Using GPAW with PBEsol, I looked for the share of I replaced by Br at which the mean nearest-neighbour distance of GeI2 (single layer) came to 2.855 Å, allowing a deviation of 0.002 Å. Only the settings 0, 37.5, 50, 75 and 100 % were available for runs, so I could not check anything in between.

The first run, at 37.5 %, gave 2.860 Å.

This was too high. With only one result I could not tell which way to move, so the second run was at 50 %, giving 2.854 Å.

That matched the target of 2.855 Å within the tolerance, so I stopped.

Interpolating between the runs, exactly 2.855 Å would have been reached at about 47.9 %.